Finding the biaxial strain in its plane that gives CoCl2 (single layer) a chosen film height

For CoCl2 (single layer), we search for the biaxial strain in its plane that brings the film height to 2.59 Å, accepting any result within 0.01 Å. All runs use PBE in SIESTA. Runs are available at 0, +1.2, +2.4 and +3.6 % and at no other settings.

Starting at 0 %, we get a result of 2.70 Å.
With the first run at a limit of the range and its value too high, the remaining choices all lie on one side. The run at +2.4 % yields 2.62 Å.
From the last two results, a linear estimate places the target at roughly +3.3 %. The run at +3.6 %, the nearest available setting, yields 2.59 Å.
This is within the tolerance, so the search is complete.